A search of films that contain aluminium for a given ionisation energy

The question to be answered is which of 11 films that contain aluminium has an ionisation energy of 6.4 eV, within 0.1 eV. The ionisation energy is calculated for one candidate at a time with HSE06@PBE in GPAW. The calculations were performed on structures previously relaxed with PBEsol.

The following values of the band gap are available from earlier calculations.

```
candidate	crystal structure	film	band gap (eV)
Al3Sb2P(100)	Imm2	6.3 Å	0.6
AlH3(001)	Pnnm	8.6 Å	3.3
YAlO3(11-20)	P3m1	6.6 Å	5.2
AlInAsP(11-20)	P3m1	6.1 Å	1.5
AlBPN(11-20)	R3m	6.3 Å	2.3
Al2AsP(11-20)	R3m	5.9 Å	1.0
AlAs(110)	zinc blende	14.1 Å	1.5
AlBP2(11-20)	P3m1	3.5 Å	1.9
AlGaO3(110)	C2/m	11.6 Å	3.7
Al2BAs3(11-20)	P3m1	9.5 Å	1.1
AlInP2(010)	Cm	6.0 Å	1.9
```

For films that contain aluminium, earlier results indicate that the ionisation energy is mostly higher where the band gap is larger. This trend is used in choosing the next candidate.

The first candidate is Al3Sb2P(100), and its ionisation energy is found to be 5.5 eV. The value lies below the target. A candidate with a larger band gap is therefore needed, and AlH3(001), with 3.3 eV, is calculated, giving 6.4 eV. This crystal is therefore the one sought, and the search is ended.